Runs with PBEsol in VASP determine at which pressure the density of ZrNi2 (cubic Laves) equals 8.61 g/cm³, within 0.01 g/cm³. For this question, the workflow performs runs at 0, 1.5, 3 and 6 GPa and at no intermediate setting.

The search begins at 0 GPa, with a result of 8.54 g/cm³. The value so far is too low. Since pressure raises the density, the search moves to 1.5 GPa, which gives 8.61 g/cm³. That is within the tolerance, which ends the search after two runs.